The question considered here is which of 8 crystals of space group Pmm2 that contain oxygen reaches a band gap of 3.07 eV to within 0.05 eV. Calculations in Quantum ESPRESSO 7.5 with PBE+U address it, candidate by candidate. Structural relaxation had been carried out beforehand with PBEsol, and the resulting structures were used without further change. Each candidate is listed below together with its mean atomic mass, which is already known.

| candidate | mean atomic mass (u) |
|---|---|
| BaSrZrTiO6 | 46.0 |
| ZrHf2GeO8 | 54.1 |
| SrZrTiPbO6 | 53.0 |
| Ba2HfTiO6 | 59.7 |
| ZrTiGe2O6 | 38.0 |
| ZrHf2TiO8 | 52.0 |
| ZrTiPb2O6 | 64.9 |
| SrCaZrTiO6 | 36.3 |

The choice of candidates draws on earlier results for crystals of space group Pmm2 that contain oxygen, which indicate that a higher mean atomic mass mostly goes together with a smaller band gap. For BaSrZrTiO6, the first crystal considered, the band gap comes out as 2.76 eV. This value is too low, so a crystal with a lower mean atomic mass is considered next: ZrTiGe2O6, whose mean atomic mass is 38.0 u. It gives 1.56 eV. The result for ZrTiGe2O6 moved away from the target, contrary to the rule of thumb, which shows that the mean atomic mass is not the only factor. Since the result falls short of the target, the next candidate is chosen with a lower mean atomic mass. This is SrCaZrTiO6, with a mean atomic mass of 36.3 u, and its calculation yields 3.10 eV. This crystal is therefore the one that was sought, and the search ends after three runs.